## Finding the biaxial strain in the (110) plane that gives BeTe (zinc blende) the wanted minimum direct gap

Task: find the biaxial strain in the (110) plane at which the minimum direct gap of BeTe (zinc blende) reaches 4.3 eV, within 0.1 eV. We answer this with G0W0@PBE calculations in VASP 6.6.1. The crystal structures were relaxed beforehand with another method, PBEsol. Only the settings 0, +1.2, +2.4 and +3.6 % can be used for the runs.

The search starts at 0 %, with a result of 4.6 eV. The first run used the setting at one end of the range, and its value is too high. Only settings on one side are left. The next run uses +1.2 %. It gives 4.5 eV.

We draw a straight line through the last two results. It meets the target at about +3.6 %. We run at +3.6 %, the closest setting we have, and get 4.0 eV. From the last two runs, a straight line points to about +2.2 %. We use +2.4 %, the nearest available setting. The result is 4.3 eV. That meets the target of 4.3 eV. No more runs are needed.